We look for the strain along [100] under uniaxial stress that gives Mo4Se7S (Pm) a transverse strain of 0.456 %, within 0.040 %, using rVV10 calculations in the unnamed plane-wave code. For this exercise, the available settings are limited to -2, -1, +1 and +2 %.

At +1 %, the first run gives -0.216 %.

So far the result is too low, and it is known that a crystal that is stretched in one direction usually shrinks across it. The search therefore continues with -2 % and obtains 0.448 %. That is close enough to 0.456 % to lie within the tolerance, so the search stops after two runs.